## Matching a target band gap within a set of films that contain lead

We have 9 films that contain lead and want the one with a band gap of 0.795 eV, allowing 0.100 eV. The band gap is calculated with PBEsol in VASP 6.6.1 for one candidate at a time.

The following table shows the mean nearest-neighbour distance for all candidates, known from earlier calculations.

```
candidate       crystal structure                    film  mean nearest-neighbour distance (Å)
SrPbTe2(110)                    –  9 Å, Pb at the surface                               3.1275
SnPbSe2(11-20)               R-3m                   6.4 Å                               2.8893
CaPbTe2(11-20)               R-3m                   6.8 Å                               3.1047
CdPtPb(110)          half-Heusler                   4.6 Å                               2.7125
WPbO4(001)                 I4_1/a                   8.9 Å                               1.9200
SnPbTe2(11-20)               R-3m                   4.5 Å                               2.9585
MgPbSeS(11-20)              P-6m2                   7.9 Å                               2.6381
SnPbOF2(100)                 Pmmn                   8.0 Å                               2.2305
PbTe(110)               rock salt                  13.7 Å                               3.0653
```

Among films that contain lead, earlier results show the band gap mostly falling as the mean nearest-neighbour distance rises: a larger mean nearest-neighbour distance usually means a smaller band gap. This guides the search.

Our first run is for PbTe(110), which gives 0.690 eV. We need a higher result, which points to a smaller mean nearest-neighbour distance. SnPbTe2(11-20), with 2.9585 Å, gives 0.809 eV. We are within the tolerance now, so the search stops here with this crystal after two runs.